## A target density of states near the Fermi level among crystals that contain ruthenium

Target: a density of states near the Fermi level of 0.90 states/eV per atom, with a tolerance of 0.02 states/eV per atom, from a pool of 13 crystals that contain ruthenium. We calculate candidates one by one with PBEsol in Quantum ESPRESSO.

We already have the mean nearest-neighbour distance for all candidates from earlier calculations. Here they are.

| candidate | structure | mean nearest-neighbour distance (Å) |
|---|---|---|
| Ti2RhRu | P4/mmm | 2.646 |
| NbRu3 | Cu3Au type | 2.722 |
| TaRuPb2O6 | P4/mmm | 2.120 |
| VRu | Imma | 2.517 |
| Sc3Al3Ga2Ru | P-62m | 2.640 |
| Ru3Mo | Cu3Au type | 2.692 |
| Al3Ru | P-6m2 | 2.604 |
| Li2AlRu | F-43m | 2.568 |
| BaSrRu2O6 | Fm-3m | 2.138 |
| Hf2Ru3N5 | I4/mmm | 2.126 |
| Al4NiRu | R-3m | 2.462 |
| CoRuSi4 | P4/mmm | 2.316 |
| PdRuGe2 | Pmc2_1 | 2.467 |

Earlier results for crystals that contain ruthenium show that those with a larger mean nearest-neighbour distance mostly have a higher density of states near the Fermi level. We use this to choose the next candidate.

For Al4NiRu, the first candidate, the density of states near the Fermi level is 0.55 states/eV per atom. Too low, which points to a larger mean nearest-neighbour distance. NbRu3, at 2.722 Å, gives 1.09 states/eV per atom. The linear estimate from the last two results is a mean nearest-neighbour distance of about 2.631 Å. Of those left, Sc3Al3Ga2Ru is nearest at 2.640 Å: 0.54 states/eV per atom. A straight line through the last two results puts the target at a mean nearest-neighbour distance of about 2.694 Å. The nearest remaining candidate is Ru3Mo, at 2.692 Å, and it gives 0.89 states/eV per atom. This is the crystal we were after, found after four runs.